The lattice parameter a of Mo (bcc) is to reach 3.0913 Å, within 0.0020 Å, by a suitable choice of pressure. Calculations with PBEsol in VASP find it. The search is restricted to 0, 3, 6, 9 and 12 GPa, since no other settings can be run.

At 0 GPa, the first run gives 3.1317 Å. So far the result is too high, and pressure usually shortens the lattice parameters. This points to 3 GPa, which gives 3.1208 Å. A straight line through the last two runs reaches the target at about 11.1 GPa. The nearest available setting is 12 GPa, which gives 3.0909 Å. This is within the tolerance, and the search stops here, after three runs.